Selecting from crystals that contain chromium a crystal of given maximum zone-centre phonon frequency without LO shift

We seek, among 11 crystals that contain chromium, a crystal with a maximum zone-centre phonon frequency without LO shift of 694.93 cm⁻¹ to within 20.00 cm⁻¹. Each candidate is calculated in turn with PBEsol, using the unnamed code. Earlier calculations provide the volume per atom for every candidate, as collected below.

| candidate | structure | volume per atom (Å³) |
|---|---|---|
| Cr3B2 | P4/mbm | 8.696 |
| TaCrC2 | R-3m | 9.750 |
| Ca2Cr2O5 | P4/mmm | 11.410 |
| Cr3PO7 | R3m | 11.258 |
| Na3CrF6 | P-31c | 13.617 |
| CrB4 | Immm | 7.277 |
| LaCrSbO | P4/nmm | 19.908 |
| CrRh3 | Cu3Au type | 13.066 |
| ScCrO3 | R3c | 10.282 |
| LaCrPO | P4/nmm | 16.928 |
| CrBiO3 | R3c | 11.565 |

Earlier results for crystals that contain chromium show that those with a larger volume per atom mostly have a lower maximum zone-centre phonon frequency without LO shift. This guides the choice among the candidates.

A first calculation, for LaCrSbO, gives 388.22 cm⁻¹.

The value is below the target, and the next candidate is therefore Na3CrF6, whose volume per atom of 13.617 Å³ is smaller. Its result is 595.83 cm⁻¹.

On a linear estimate from the last two results, the target corresponds to a volume per atom of roughly 10.614 Å³. The closest remaining candidate is ScCrO3, at 10.282 Å³, which yields 656.82 cm⁻¹.

A linear estimate through the last two points gives a volume per atom of about 8.198 Å³ for the target. The remaining candidate closest to this is Cr3B2, with 8.696 Å³, and the calculation gives 777.81 cm⁻¹.

Taking the last two results as lying on a straight line, one expects the target near a volume per atom of 9.782 Å³. We therefore calculate TaCrC2, whose volume per atom of 9.750 Å³ is the closest left, and obtain 704.40 cm⁻¹.

With this value inside the tolerance, the crystal in question has been found.